### Search over share of Hf replaced by Ti for a target lattice parameter a of HfN (rock salt)

At which share of Hf replaced by Ti does the lattice parameter a of HfN (rock salt) come to 3.14 Å? The tolerance is 0.01 Å. Runs are done with PET-MAD-S 1.6 in UPET. The choice is limited to 0, 33.3, 66.7 and 100 %. Runs at other settings are not possible.

Run 1, at 100 %: 3.00 Å. Run one was at an extreme setting. The value was below the target. Only one direction is left to search. 33.3 % was tried next. Result: 3.14 Å. The value is within the tolerance. The target was 3.14 Å. Runs made: two runs.